Calculations with SevenNet-l3i5 in SevenNet serve to establish the strain along [010] under uniaxial stress at which ZnGeAsP (I2_12_12_1) attains a transverse strain of -0.756 %, within 0.080 %. The available runs are restricted to the settings -2, -1, +1 and +2 %.

At -1 %, the first run yields 0.394 %. As the current value is too high and a crystal that is stretched in one direction usually shrinks across it, the search moves to +1 %. The result there is -0.387 %. Drawing a straight line through the two most recent results gives about +1.9 % for the target. The run at +2 %, the nearest available setting, gives -0.772 %. This lies within the tolerance, and the search is complete after three runs.

A record of all runs, in the sequence performed, is given in the table below.

```
strain (%)	transverse strain (%)
-1	0.394
1	-0.387
2	-0.772
```